Task: find the biaxial strain in the (001) plane at which the band gap of ZrHf2S6 (C2/m) reaches 0.639 eV, within 0.020 eV. Each run calculates the band gap with optB88-vdW in VASP 6.6.1. Before these calculations, each structure was relaxed with PBE+D3(BJ). Only the settings -4.5, -3, -1.5 and 0 % are available for runs.

Run 1 at 0 %: 0.781 eV. The first run was made at an end of the range, and its value exceeds the target. This leaves settings on one side only, and −3 %, run next, gives 0.521 eV. From a straight line through the last two results, the target lies near −1.6 %. At −1.5 %, the closest available setting, the result is 0.652 eV. With this result inside the tolerance, the search for 0.639 eV is complete.